Among 12 crystals that contain silicon, a crystal with a transverse speed of sound of 3.30 km/s, within 0.10 km/s, was sought. Candidates were calculated one after another with PET-MAD-S 1.6+D3(BJ) in UPET 0.3.1.

The table below gave the known mean atomic mass of each candidate.

| candidate | mean atomic mass (u) |
|---|---|
| Zn2Cd2SiGeS8 (C2/m) | 51 |
| Ru2SiGe (P2_1) | 76 |
| SiSn2PbO8 (Cmmm) | 50 |
| CdCu2SiSe4 (I-42m) | 73 |
| ZrTiPt2Si2 (Pmn2_1) | 98 |
| HfSi3O8 (P2/m) | 33 |
| HfPtSi (half-Heusler) | 134 |
| Mg2Si (antifluorite) | 26 |
| Ti2PdPtSiGe (Pmm2) | 83 |
| Hf3Si3N8 (R-3m) | 52 |
| ZnCdSiS4 (Imma) | 48 |
| SiGeSn2O8 (Cmmm) | 39 |

The choice of candidates followed earlier results for crystals that contain silicon, in which a higher mean atomic mass mostly came with a lower transverse speed of sound.

Calculation began with Ti2PdPtSiGe, whose transverse speed of sound came out at 2.79 km/s.

The result fell short of the target, and CdCu2SiSe4, whose mean atomic mass was 73 u, was chosen for its lower mean atomic mass. It gave 2.07 km/s.

With CdCu2SiSe4, the result went the wrong way despite the rule of thumb, which showed that the mean atomic mass alone did not settle the matter. The search was continued. A result that low called for a lower mean atomic mass. The next candidate, SiGeSn2O8, with a mean atomic mass of 39 u, gave 4.51 km/s.

The linear estimate from the last two results pointed to a mean atomic mass of about 56 u, and Hf3Si3N8, whose mean atomic mass was 52 u, came closest of the remaining crystals. It gave 3.26 km/s.

This crystal met the tolerance, and the search stopped after four runs.